The question is which of 9 crystals that contain gallium has an effective electron mass of 0.251 mₑ, within 0.010 mₑ. Candidates were calculated one after another with WC using FLEUR. Before the present calculations, all structures had been relaxed using PBE.

The band gap of each candidate, as known from earlier calculations, is listed in the following table.

<table>
<tr><th>candidate</th><th>structure</th><th>band gap (eV)</th></tr>
<tr><td>AlGaIn2O6</td><td>P-6m2</td><td>1.538</td></tr>
<tr><td>AlGa2InO6</td><td>P-3m1</td><td>1.911</td></tr>
<tr><td>Ga5InAs3P3</td><td>P3m1</td><td>0.342</td></tr>
<tr><td>Sc2AlGaO6</td><td>R3</td><td>4.461</td></tr>
<tr><td>CaGaGeH</td><td>P3m1</td><td>0.382</td></tr>
<tr><td>GaInO3</td><td>P6_3/mmc</td><td>1.203</td></tr>
<tr><td>Al2GaAs3</td><td>P3m1</td><td>0.826</td></tr>
<tr><td>YGaN2</td><td>I4_1/amd</td><td>1.577</td></tr>
<tr><td>ScAl2GaN4</td><td>P3m1</td><td>2.727</td></tr>
</table>

Earlier results for crystals that contain gallium show that those with a larger band gap mostly have a larger effective electron mass. This relation was used to guide the choice of candidates.

First, AlGa2InO6 was calculated, yielding an effective electron mass of 0.226 mₑ. As the value fell short of the target, ScAl2GaN4, whose band gap is larger at 2.727 eV, was calculated next and gave 0.256 mₑ. This crystal was therefore identified as the one sought, after two runs.